**Determination of the biaxial strain in the (111) plane that yields a prescribed volume per atom in La3BePS4 (P-43m)**

Calculations with PBEsol in VASP 6.6.1 are used to find the biaxial strain in the (111) plane for which La3BePS4 (P-43m) attains a volume per atom of 25.93 Å³, to within 0.05 Å³. The settings considered here are restricted to 0, +1.2, +2.4 and +3.6 %.

At 0 %, a value of 24.90 Å³ is obtained. It is known that stretching a crystal usually gives it more volume. With the current value too low, the calculation was therefore repeated at +1.2 %, which yielded 25.23 Å³.

A straight line through the last two runs reaches the target at about +3.7 %. The nearest available setting, +3.6 %, gives 25.91 Å³. The required setting is +3.6 %, for which 25.91 Å³ is found.

The following table gathers every run reported here, in order of execution.

```json
[
  {"strain (%)": 0, "volume per atom (Å³)": 24.90},
  {"strain (%)": 1.2, "volume per atom (Å³)": 25.23},
  {"strain (%)": 3.6, "volume per atom (Å³)": 25.91}
]
```